The question is at which strain along [1-100] under uniaxial stress the transverse strain of NbMoS4 (P-6m2) reaches -0.18 %, to within 0.02 %. We answer it by calculation with PBE+D3(BJ) in VASP. We should keep in mind that runs can only be made at the following settings: -1, -0.5, +0.5 and +1 %.

The first calculation is done at -0.5 %. It gives 0.10 %. The value so far is too high. Since a crystal that is stretched in one direction usually shrinks across it, the next setting should lie on the side this indicates, and so we take +0.5 %, which gives -0.08 %.

Treating the last two runs as lying on a straight line, the target falls at about +1.06 %. At +1 %, the nearest available setting, we find -0.17 %. That meets the tolerance, and we can stop after three runs.